### Finding the share of Ag replaced by Na at which AgI (zinc blende) has the desired mean nearest-neighbour distance

The aim is to find the share of Ag replaced by Na at which the mean nearest-neighbour distance of AgI (zinc blende) comes to 2.96 Å, within 0.01 Å. Calculations with PBE in VASP are used for this. The runs are restricted to the settings 0, 25, 75 and 100 %. Intermediate values cannot be computed.

Starting at 100 %, the result is 3.10 Å.

Since the first run was made at an extreme setting and returned a value that was too high, the search can continue in one direction only. The next run used 25 % and gave 2.90 Å.

The target lies between the results at 25 % and 100 %, so the next run is at 75 %, between the two. It gives 2.97 Å.

Since this is within the tolerance, the search is closed, having taken three runs in total.

An interpolation between the runs places the exact target of 2.96 Å at about 67.9 %.

All runs described above are listed below in the order in which they were made.

| share replaced (%) | mean nearest-neighbour distance (Å) |
|---|---|
| 100 | 3.10 |
| 25 | 2.90 |
| 75 | 2.97 |